Target: a lattice parameter a of 2.670 Å for Cu6PtIr3 (P-6m2), within 0.001 Å. Variable: pressure. Method: SevenNet-0 in SevenNet. Only the following settings are available: 0, 2, 4, 6 and 8 GPa.

First run: 0 GPa, giving 2.692 Å.

Because pressure usually shortens the lattice parameters and the current value is too high, the next setting to try is 2 GPa. This yields 2.684 Å.

The last two runs define a straight line. It hits the target near 5.5 GPa. The run at 6 GPa, the nearest setting, gives 2.670 Å.

The result is close enough to the target 2.670 Å. No further run is needed.